Finding the thickness of a film with (11-20) faces at which AlP (wurtzite) reaches a given ionisation energy

The aim was to find the thickness of a film with (11-20) faces at which the ionisation energy of AlP (wurtzite) reached 5.818 eV, within 0.020 eV. Calculations with LDA in GPAW 26.7.0 were used to answer this. Structural relaxation had been done earlier with r2SCAN, and those structures were used as input. The workflow allowed runs at 3.9, 7.7, 11.6 and 15.4 Å and at no other settings.

A first calculation was made at 11.6 Å. The result was 5.904 eV.

The result was too high. With only one point, the direction was unknown, so 15.4 Å was tried next, and it gave 5.824 eV. With the result within the tolerance around the target of 5.818 eV, the search was complete after two runs.